Here the question is which crystal among 12 crystals that contain potassium reaches a band gap of 3.207 eV, within 0.100 eV. We calculate the band gap candidate by candidate with PBEsol in Quantum ESPRESSO. The structures entering these calculations come from an earlier relaxation with PBE.

The mean atomic mass of every candidate is known in advance and is given in the following table.

\begin{tabular}{lrr}
\hline
candidate & structure & mean atomic mass (u) \\
\hline
KInTe2 & I4/mcm & 102.3 \\
K2TlRuF6 & Fm-3m & 49.8 \\
KBiTe2 & R-3m & 125.8 \\
K6TaNbO16 & C2 & 31.9 \\
K2WCl6 & Fm-3m & 52.7 \\
KYZr2O6 & Amm2 & 40.6 \\
K2CO3 & P6\_3/mmc & 23.0 \\
K4AgAuSb2 & C2/m & 88.1 \\
KH2N & P2\_1/m & 13.8 \\
KLiTa2O6 & Amm2 & 50.4 \\
KAlMo2O8 & P-3m1 & 32.2 \\
K2PtC2 & P-3m1 & 59.5 \\
\hline
\end{tabular}

Among crystals that contain potassium, earlier results show that the band gap is mostly smaller when the mean atomic mass is higher, which gives us a sensible order in which to test the candidates. Our first choice is K6TaNbO16. Its band gap is 2.877 eV. Because the value is below the target, we look for a lower mean atomic mass and take K2CO3 (23.0 u). Its result is 3.240 eV. This crystal is therefore the one we were looking for, and the search ends here.